Using VASP and r2SCAN+D3(BJ), we look for the strain along [0001] under uniaxial stress at which the calculated volume per atom of Ga5Sb3As2 (R3m) equals 25.77 Å³, allowing a deviation of 0.05 Å³. You are limited to the settings -3, -1.5, 0, +1.5 and +3 %, and no runs can be made at values in between.

The first calculation, at +1.5 %, yields 26.27 Å³.

Since the value is too high and stretching a crystal usually gives it more volume, there is no need to test settings on the other side. The next run, at -1.5 %, produces 25.80 Å³.

This result is within the tolerance, which completes the search.